The aim here is to find the biaxial strain in the (0001) plane at which the density of ZnS (wurtzite) reaches 4.05 g/cm³, within 0.01 g/cm³. Calculations with PBE in SIESTA provide the answer. Because runs can only be performed at -2, -1, 0, +1 and +2 %, the question comes down to choosing among these settings.

Starting at 0 %, the calculation returns 4.03 g/cm³.

So far the result is too low. Physics offers a guide here: stretching a crystal usually lowers its density. Following that hint, the next run uses -1 % and yields 4.09 g/cm³.

Settings -1 % and 0 % sit next to each other in the available range, and the target of 4.05 g/cm³ falls between their results. Neither is close enough to count, however. The best that can be offered is 0 %, which gives 4.03 g/cm³, together with a linear estimate of about -0.3 % for where the target would be reached.